## Finding the biaxial strain in the (001) plane that gives ZrHfO4 (I4_1/a) the wanted minimum optical phonon frequency

We're searching for the biaxial strain in the (001) plane that gives ZrHfO4 (I4_1/a) a minimum optical phonon frequency of 90.6 cm⁻¹, plus or minus 0.6 cm⁻¹, by running PBEsol in VASP 6.6.1 at several settings. We can only run the calculation at a fixed set of settings, namely -1, -0.5, 0, +0.5 and +1 %.

The first run, at 0 %, gives 86.1 cm⁻¹. That's under the target, and a single run doesn't show the direction. So we try +0.5 %, and that gives 83.0 cm⁻¹. A straight line through the last two results hits the target at roughly -0.73 %. The nearest setting to that is -0.5 %, which gives 88.7 cm⁻¹. Using a straight line through the two latest runs, we'd expect the target at about -0.83 %. We run the nearest setting, -1 %, and get 90.9 cm⁻¹. So the result falls within the tolerance, and the search is finished after four runs.